Tuning the Fermi velocity of ZrTiSi2 (Pmmm) by pressure

For ZrTiSi2 (Pmmm), the Fermi velocity should reach 5.35 ×10⁵ m/s, give or take 0.04 ×10⁵ m/s. The setting varied is the pressure, and each run uses r2SCAN+rVV10 in VASP 6.6.1. Each crystal structure had first been relaxed with r2SCAN, and these calculations build on that. Runs are available only at the following settings: 0, 4, 8, 12 and 16 GPa.

Starting at 16 GPa, the calculation gives 5.84 ×10⁵ m/s. Since the first value, taken at one end of the available settings, was too high, the remaining candidates all lie on a single side. Next comes 12 GPa, and it gives 5.74 ×10⁵ m/s. The last two runs, joined by a straight line, give an estimate of about -3.6 GPa. The next run therefore goes to 0 GPa, the nearest available setting, giving 4.96 ×10⁵ m/s. The target lies between the results at 0 GPa and 12 GPa, so the next run is at 8 GPa, between the two. It gives 5.58 ×10⁵ m/s. A straight line through the last two runs reaches the target at about 5.0 GPa. The nearest available setting is 4 GPa, which gives 5.36 ×10⁵ m/s. The result lies within the tolerance, and the search is finished.